Worked exercise: from a list of 11 crystals that contain zinc, identify one with a band gap of 1.38 eV, give or take 0.06 eV. The calculations use LDA in VASP and are done one by one. It should be borne in mind that the atomic positions and cell shapes come from a prior relaxation with r2SCAN. The mean atomic mass of each candidate is already known and is given in the table below.

| candidate | structure | mean atomic mass (u) |
|---|---|---|
| Zn4SiSnO8 | F-43m | 38 |
| ZnGa2SnN4 | I-42m | 47 |
| ZnPbSeS | P4/mmm | 96 |
| K4ZnAsP | R3m | 47 |
| BaZnF4 | Cmc2_1 | 46 |
| LaZnAuSb2 | P3m1 | 129 |
| Zn3SiGe2C3S3 | P31m | 42 |
| ZnSnAsP | Cc | 72 |
| V2Zn5Pt | C222 | 78 |
| Zn3As2 | Pn-3m | 69 |
| Mg2Zn2CdSe5 | Imm2 | 69 |

For crystals that contain zinc, earlier results indicate that the band gap is mostly smaller where the mean atomic mass is higher. We let this steer the search.

The first candidate is K4ZnAsP, whose band gap comes out at 0.71 eV. Too low, so a lower mean atomic mass is wanted. We take Zn4SiSnO8 (38 u), which yields 1.38 eV. That matches the target of 1.38 eV, so this crystal is the one sought.